# Finding the biaxial strain in the (001) plane that gives MgHgI4 (P-4m2) a target volume per atom

We run the chgnet package with CHGNet 0.3.0+D3(BJ) at several values of the biaxial strain in the (001) plane until the volume per atom of MgHgI4 (P-4m2) lies within 0.03 Å³ of 39.02 Å³. Runs are possible only at -1.5, -0.75, 0, +0.75 and +1.5 %, and the search therefore stays within this set.

Starting at 0 %, we find 39.11 Å³. The current value is too high. Since stretching a crystal usually gives it more volume, the search moves to -1.5 %, which gives 38.84 Å³. A straight line through the last two runs reaches the target at about -0.50 %. The nearest available setting is -0.75 %, and it gives 38.97 Å³. Neither -0.75 % nor 0 % gives a result within the tolerance, although the target of 39.02 Å³ lies between them and no setting exists in between. The closer of the two is -0.75 % with 38.97 Å³. Drawing a straight line between both results, we estimate -0.48 %.